# Which pressure gives the target band gap in SiO2 (P6_222)

Runs in GPAW with PBE are used to find the pressure at which the band gap of SiO2 (P6_222) comes to 5.631 eV, to within 0.010 eV. No setting other than 0, 2.5, 5 and 10 GPa can be run.

The first run, at 0 GPa, gives 5.463 eV. Since the first run sat at the edge of the available settings and its value was too low, the remaining settings all lie on one side. Of these, 2.5 GPa is tried next and gives 5.556 eV. Drawing a straight line through the last two results puts the target near 4.5 GPa. At 5 GPa, the nearest available, the value is 5.633 eV. This is close enough, and the search ends.